Looking for the pressure that gives LaS (rock salt) an entropy at 298 K of 31.21 J/(K·mol of atoms) (within 0.10 J/(K·mol of atoms)). Using PBEsol in VASP. We can compute at 0, 2, 4 and 6 GPa and at no other settings.

Started at 0 GPa. Result: 33.32 J/(K·mol of atoms).
The first run used the setting at one end of the range. Its value was too high. Only settings on one side are left, so 4 GPa is next. It gives 31.87 J/(K·mol of atoms).
A line through the last two points hits the target near 5.8 GPa. Closest option is 6 GPa. Got 31.27 J/(K·mol of atoms).
This meets the target of 31.21 J/(K·mol of atoms). Done after three runs.

Full list of runs, in sequence:

| pressure (GPa) | entropy at 298 K (J/(K·mol of atoms)) |
|---|---|
| 0 | 33.32 |
| 4 | 31.87 |
| 6 | 31.27 |